The target is an ionisation energy of 5.122 eV within 0.050 eV. Candidates are 11 sheets that contain bismuth, calculated successively with LDA in GPAW 26.7.0. Structures were relaxed beforehand with PBE+D3(BJ).

Previously calculated band gaps of the candidates are given below.

```
candidate	form	band gap (eV)
Bi4Se5S	single layer	0.780
Bi2Sb4Te9	2 layers	0.427
Bi2Sb2Te5Se	2 layers	0.399
Bi2S3	parallel, S over a deeper S	0.592
BiAsN2F2	2 layers	2.167
BiSbS3	turned 180°, S over S	0.675
BiSb3Te5Se	single layer	0.602
CaBiS2F	single layer	0.648
BiSbTe3	turned 180°, Te over Sb	0.454
BiSb3Te4Se2	single layer	0.630
BiSbTeSe2	turned 180°, Se over Sb	0.509
```

Earlier results show that sheets that contain bismuth with a larger band gap mostly have a higher ionisation energy. The selection follows this trend.

The calculation begins with Bi2Sb2Te5Se and yields 4.956 eV.

To raise the result, the next candidate has a larger band gap: Bi2S3 at 0.592 eV, yielding 6.238 eV.

Joining the last two results by a straight line gives a band gap of about 0.424 eV for the target. Bi2Sb4Te9, with 0.427 eV, is nearest and gives 4.816 eV.

Linear estimation suggests a band gap of about 0.463 eV. Among those left, BiSbTe3 (0.454 eV) is closest, with a result of 5.091 eV.

This crystal fulfils the requirement, and the search is complete after four runs.